The goal is a shear modulus of 57.90 GPa, within 4.00 GPa. There are 10 crystals that contain molybdenum to choose from, and each is calculated with MACE-MPA-0 in MACE only when needed.

Before starting, look at the formation energy of the candidates, which earlier calculations provide:

| candidate | formation energy (eV/atom) |
|---|---|
| MoSn2 (P6_422) | 0.2247 |
| VPt4Mo (C2/m) | −0.4501 |
| Ru2MoSi6 (I4/mmm) | −0.3199 |
| TiMo3 (R-3m) | −0.1137 |
| WMo2Si6 (Immm) | −0.4587 |
| TaMoN2 (P-6) | −0.5941 |
| TaIr2MoSi2 (Pmn2_1) | −0.6811 |
| ZrIr2MoSi2 (Pmc2_1) | −0.8508 |
| WMoSb2P2 (Cm) | −0.0642 |
| ZrMo3N4 (P2/m) | −0.5609 |

The choice is guided by earlier results for crystals that contain molybdenum, where a lower shear modulus is mostly found together with a higher formation energy. As a first candidate, TiMo3 gives 85.04 GPa. The result is too high, so the search moves to a higher formation energy. For MoSn2, with 0.2247 eV/atom, the value is 50.06 GPa. With the value below the target, WMoSb2P2 is chosen for its lower formation energy of −0.0642 eV/atom. It yields 55.78 GPa. Since the result lies within the tolerance, the search is over and this crystal is the one sought.